Finding the pressure that gives Si3GeSn2 (I-4m2) a chosen band gap

Our task is to find the pressure for which the band gap of Si3GeSn2 (I-4m2) comes to 0.287 eV, allowing a deviation of 0.004 eV. The calculations are done with PBE in GPAW. Only a fixed set of settings is available for the runs, namely 0, 1, 2 and 3 GPa.

Our first calculation is at 0 GPa. The result is 0.198 eV.

We started at the edge of the range of settings. That result was too low, which left only the settings on one side as candidates. Of these, 1 GPa came next, with a result of 0.242 eV.

Drawing a straight line through the last two results, we expect the target near 2.0 GPa. We take the closest setting we can, 2 GPa, and get 0.271 eV.

A straight line through the last two runs reaches the target at about 2.6 GPa. The nearest available setting is 3 GPa, which gives 0.287 eV.

This result meets the target within the tolerance, so we stopped the search at this point.